### Search among crystals that contain sodium for a given maximum zone-centre phonon frequency without LO shift

The 13 candidates are crystals that contain sodium, and the aim is a maximum zone-centre phonon frequency without LO shift of 848.13 cm⁻¹ within 30.00 cm⁻¹. Calculations use PET-OMat-S in UPET, one candidate per run.

Earlier calculations give the following values of mean nearest-neighbour distance for the candidates.

```json
[
  {"candidate": "Na3VO4 (I-42m)", "mean nearest-neighbour distance (Å)": 1.9676},
  {"candidate": "NaAu (Fd-3m)", "mean nearest-neighbour distance (Å)": 2.9924},
  {"candidate": "NaCoO2 (R-3m)", "mean nearest-neighbour distance (Å)": 2.0483},
  {"candidate": "Na2LiCuS2 (P-6m2)", "mean nearest-neighbour distance (Å)": 2.5355},
  {"candidate": "Na5I2Cl3 (C2/m)", "mean nearest-neighbour distance (Å)": 2.9048},
  {"candidate": "Na2MoO4 (Cmcm)", "mean nearest-neighbour distance (Å)": 1.9374},
  {"candidate": "NaCrSeS (R3m)", "mean nearest-neighbour distance (Å)": 2.5771},
  {"candidate": "Na2LiCuTe2 (P-6m2)", "mean nearest-neighbour distance (Å)": 2.8567},
  {"candidate": "Na5Sb5P6H2 (Cm)", "mean nearest-neighbour distance (Å)": 2.4731},
  {"candidate": "Th3Na (Cu3Au type)", "mean nearest-neighbour distance (Å)": 3.5661},
  {"candidate": "NaYInAg (P4mm)", "mean nearest-neighbour distance (Å)": 3.1692},
  {"candidate": "NaGa2CuTe4 (I-42m)", "mean nearest-neighbour distance (Å)": 2.6796},
  {"candidate": "NaScNi4Si2 (P-6m2)", "mean nearest-neighbour distance (Å)": 2.4415}
]
```

Previous results for crystals that contain sodium indicate that a larger mean nearest-neighbour distance mostly comes with a lower maximum zone-centre phonon frequency without LO shift. Candidates were chosen with this in mind.

1. NaAu is calculated first. Its maximum zone-centre phonon frequency without LO shift comes out as 189.48 cm⁻¹.
2. The result is too low, so a crystal with a smaller mean nearest-neighbour distance is taken next: NaCoO2, with 2.0483 Å. It gives 569.16 cm⁻¹.
3. Since the last value falls short of the target, a candidate with a smaller mean nearest-neighbour distance is chosen. Na2MoO4 (1.9374 Å) gives 836.26 cm⁻¹.

This crystal matches the target, so the search is stopped. Total: three runs.